For BaTiO3 (R3m), the question is which biaxial strain in the (0001) plane yields a band gap of 2.40 eV, within 0.01 eV. The answer is sought through PBEsol calculations performed with Quantum ESPRESSO. Results can be obtained at 0, +0.5, +1 and +1.5 %. Intermediate or additional settings are not available.

The first run, at 0 %, gives 2.33 eV. An extreme setting was used for the first run, and the resulting value fell short of the target. The remaining settings all lie on one side of it. Of these, +1 % came next and gave 2.40 eV. This lies within the tolerance, and the search ends here.